Which of 13 films with (110) faces that contain palladium has a maximum atomic spin moment of 0.795 μB, within 0.100 μB? We compute the maximum atomic spin moment one candidate at a time with PBEsol in GPAW 26.7.0. Earlier calculations give the density of states near the Fermi level of each candidate:

```
candidate      crystal structure                    film  DOS within 0.2 eV of the Fermi level (states/eV per atom)
Co2Pd(110)                     –  7 Å, Pd at the surface                                                        1.1
Mn2CoPd(110)              P4/mmm                   6.2 Å                                                        1.0
MnFeNiPd(110)               Pmm2                   6.4 Å                                                        0.9
CoNiPd2(110)                Pmm2                   8.5 Å                                                        1.2
FePdRh2(110)                   –  8 Å, Fe at the surface                                                        1.4
Co4PdIr(110)                   –  7 Å, Ir at the surface                                                        1.3
Fe3Pd(110)                 Fm-3m                   4.1 Å                                                        1.0
NiPd(110)                 P4/mmm                   9.4 Å                                                        1.6
MnCoNiPd(110)               Pmm2                   6.4 Å                                                        1.0
Fe2PdPt(110)                Pmmm                   6.5 Å                                                        0.9
Mn2PdPt(110)                Pmmm                   4.4 Å                                                        0.5
Ni3Pd(110)                  Pmmm                   4.1 Å                                                        1.9
MnPd(110)              CsCl type                   4.3 Å                                                        0.5
```

For films with (110) faces that contain palladium, earlier results mostly pair a higher density of states near the Fermi level with a smaller maximum atomic spin moment, and this guides the search. For CoNiPd2(110), the first candidate, the result is 2.002 μB. Too high. Next is FePdRh2(110), with the higher density of states near the Fermi level of 1.4 states/eV per atom, giving 3.108 μB. With FePdRh2(110), the value went the wrong way, which shows that the density of states near the Fermi level is not the only factor. We go on. Since the value is too high, we pick Ni3Pd(110) with its higher density of states near the Fermi level (1.9 states/eV per atom) and obtain 0.812 μB. After three runs, Ni3Pd(110) gives 0.812 μB and meets the target of 0.795 μB.